The aim is to find the biaxial strain in the (11-20) plane at which Mg2Zn3CdSe6 (P3m1) attains a strain normal to the plane of −1.038 % (tolerance 0.100 %). Calculations with WC in SIESTA 5.4.2 are used to answer this. Results can be obtained at -1, -0.5, +0.5 and +1 %. Intermediate or additional settings are not available.

The first run, at −0.5 %, gives 0.553 %.

At this stage the result is too high. It is known that a crystal that is stretched in a plane usually gets thinner across it. The search therefore moves to +0.5 %, where the value is −0.527 %.

On a linear estimate from the last two runs, about +0.97 % is required. The run at +1 %, closest to this, gives −1.032 %.

This meets the target within the tolerance. The search concludes after three runs.